Screening films with (11-20) faces by density of states near the Fermi level

Among 9 films with (11-20) faces, the aim is one with a density of states near the Fermi level of 0.370 states/eV per atom, within 0.020 states/eV per atom. Candidates are calculated one after another with LDA in Quantum ESPRESSO 7.5.

Previous calculations provide the mean nearest-neighbour distance for all candidates, as follows:

| candidate | crystal structure | film | mean nearest-neighbour distance (Å) |
|---|---|---|---|
| Co2Pd(11-20) | CdI2 type | 3.8 Å | 2.35 |
| Nb2N(11-20) | P-31m | 10.5 Å | 2.10 |
| ZrHfN2(11-20) | P-6m2 | 6.2 Å | 2.11 |
| TiVCN(11-20) | R3m | 7.3 Å | 1.95 |
| Ba3Sc2Si10(11-20) | – | 10 Å, Sc at the surface | 2.66 |
| Cu2Au(11-20) | CdI2 type | 5.4 Å | 2.42 |
| BaSi2(11-20) | – | 10 Å, Ba at the surface | 2.70 |
| TiMoN2(11-20) | P-6m2 | 5.7 Å | 1.99 |
| Sn2AsI(11-20) | R-3m | 8.5 Å | 2.83 |

For films with (11-20) faces, earlier results show a lower density of states near the Fermi level mostly in those with a larger mean nearest-neighbour distance. The search follows this.

The first candidate is TiVCN(11-20), with a density of states near the Fermi level of 0.547 states/eV per atom. That is too high, so the next candidate has a larger mean nearest-neighbour distance: ZrHfN2(11-20), at 2.11 Å. It gives 0.598 states/eV per atom. Against the rule of thumb, ZrHfN2(11-20) moved the value away from the target. The mean nearest-neighbour distance evidently does not decide alone. I continued from there. Since the value is too high, the next choice is Cu2Au(11-20), whose mean nearest-neighbour distance is larger at 2.42 Å. The result is 0.368 states/eV per atom. This is the crystal I was looking for, so the search ends here.